The objective is a mean nearest-neighbour distance of 2.7294 Å for Ga3In2Sb5 (I-4m2), to within 0.0010 Å, by adjusting the biaxial strain in the (001) plane. Each run is a PBEsol calculation in VASP. Calculations are available only at the following settings: 0, +0.8, +1.6 and +2.4 %.

A first calculation at 0 % yields 2.7060 Å. With the result too low, the next setting is chosen on the side indicated by physics: stretching a crystal usually moves its atoms apart. The run at +1.6 % returns 2.7212 Å.

Drawing a straight line through the two most recent results gives an estimate of about +2.46 %. At +2.4 %, the nearest setting available, the value is 2.7288 Å. This satisfies the tolerance, and the search is concluded.